To locate the strain along [1-100] under uniaxial stress giving a volume per atom of 19.129 Å³ (within 0.010 Å³) for ZnS (P6_3mc), a series of PBEsol calculations was run in GPAW. The grid of settings comprised -3, -2, -1 and 0 % only.

At 0 %, the initial calculation yielded 19.196 Å³. Because stretching a crystal usually gives it more volume, and the result up to that point was too high, −2 % was chosen next. It gave 19.046 Å³. From the last two points, a linear estimate put the target at roughly −0.9 %. The closest setting, −1 %, was used next and gave 19.122 Å³. This agreed with the target of 19.129 Å³ within the tolerance, and no more runs were needed after three runs.